### Finding the strain along [0001] under uniaxial stress at which SiGe (P-3m1) reaches a target mean nearest-neighbour distance

Which strain along [0001] under uniaxial stress gives SiGe (P-3m1) a mean nearest-neighbour distance of 2.4186 Å? We accept results within 0.0010 Å. The calculations use MACE with MACE-MPA-0. We can only run the calculation at 0, +1.2, +2.4 and +3.6 %. No other settings are available.

We start at +2.4 %. The result is 2.4297 Å. So far the result is too high. Because stretching a crystal usually moves its atoms apart, the next setting is 0 %. It gives 2.4078 Å.

The linear estimate from the last two runs is about +1.2 %. The closest setting we can use is +1.2 %. There the result is 2.4191 Å. This is close enough to 2.4186 Å. The search ends after three runs.